We seek the biaxial strain in the (0001) plane at which TiMoGe2 (P-6m2) has a density of states near the Fermi level of 0.696 states/eV per atom, within 0.005 states/eV per atom. The answer comes from PBEsol+SOC calculations in Elk 10.4.9. The geometries come from an earlier relaxation with r2SCAN. The available settings are 0, +0.8, +1.6 and +2.4 %. No others can be used.

We start at 0 %. The result is 0.601 states/eV per atom. The search started from an extreme setting. That run gave a value that was too low. All remaining settings therefore lie on one side. The next choice was +0.8 %, which gave 0.642 states/eV per atom. Drawing a straight line through the last two results gives about +1.85 %. The run at +1.6 %, the nearest setting, yields 0.669 states/eV per atom. The last two runs suggest, on a straight line, about +2.40 %. So the next run is at +2.4 %, the nearest setting. It gives 0.694 states/eV per atom. The value falls within the tolerance. The search took four runs in all.